Calculations with WC in SIESTA are used to answer one question: at which strain along [010] under uniaxial stress does Ni3PtSi4 (Cmc2_1) reach a volume per atom of 12.81 Å³, within 0.01 Å³? Runs can only be made at -1.6, -0.8, 0, +0.8 and +1.6 %.

We start at 0 %. The result is 12.78 Å³.

Here the result is too low. Since stretching a crystal usually gives it more volume, we can tell where to look rather than guess. The next run uses +0.8 %, and it yields 12.81 Å³. That is close enough to 12.81 Å³, and we can stop here.